Using UPET with PET-MAD-S 1.6, I searched for the biaxial strain in the (0001) plane at which the density of WMoSiC (P3m1) comes to 10.628 g/cm³, within 0.020 g/cm³. The settings we could run are -2, -1, 0, +1 and +2 %. Nothing in between was computed.

Starting point +1 %, result 10.536 g/cm³. The value so far is too low. Since stretching a crystal usually lowers its density, the next run goes to −1 %, which gives 10.732 g/cm³. A straight line through the last two runs reaches the target at about +0.1 %. The nearest available setting is 0 %, which gives 10.632 g/cm³. Close enough to the target of 10.628 g/cm³. Done after three runs.